Target: a density of 6.258 g/cm³ ± 0.008 g/cm³ for GeSnO4 (Cmmm). Parameter varied: strain along [010] under uniaxial stress. Method: PBE, CP2K. Calculations can be carried out at the following settings only: -1.5, -0.75, 0, +0.75 and +1.5 %.

First setting: 0 %. Result: 6.214 g/cm³. The current result is too low. It is known that stretching a crystal usually lowers its density, so the search moves to −0.75 %, where the value is 6.254 g/cm³. The result agrees with the target of 6.258 g/cm³ to within the tolerance, so the search is complete after two runs.